Aim: find the strain along [001] under uniaxial stress at which the mean nearest-neighbour distance of Ta5WC6 (Cmmm) reaches 2.1973 Å, within 0.0010 Å. Calculations with PET-OMAD-S in UPET answer this. The available settings are -1.5, -1, -0.5 and 0 %. No other setting can be run.

Start at −0.5 %. The run gives 2.1946 Å.
Result so far: too low. From physics, stretching a crystal usually moves its atoms apart. The search therefore continues with 0 %, which gives 2.2002 Å.
No setting meets the tolerance. The neighbouring settings −0.5 % and 0 % give results on either side of 2.1973 Å. Neither is close enough. The closest is −0.5 %, with 2.1946 Å. A straight line between the two results reaches 2.1973 Å at about −0.26 %.